Finding the biaxial strain in the (001) plane that gives CsGaRe2O6 (P4/mmm) the required density

The question is at which biaxial strain in the (001) plane the density of CsGaRe2O6 (P4/mmm) reaches 8.48 g/cm³, within 0.03 g/cm³. We answer it with PET-OMat-S calculations in UPET 0.3.1. Only the settings -3, -2, -1 and 0 % can be used here, so any value in between has to be judged from these runs.

A first calculation at 0 % returns 8.10 g/cm³.

The current value is too low, and stretching a crystal usually lowers its density. This points to -2 % as the next setting. The run gives 8.38 g/cm³.

The last two runs suggest, by a straight line, a setting of about -2.7 %. At -3 %, the closest available, the result is 8.53 g/cm³.

This search finds no acceptable setting. The results for the adjacent settings -3 % and -2 % lie on either side of 8.48 g/cm³, and both fall outside the tolerance. -3 % is closer, with 8.53 g/cm³. By linear interpolation, the target corresponds to roughly -2.7 %.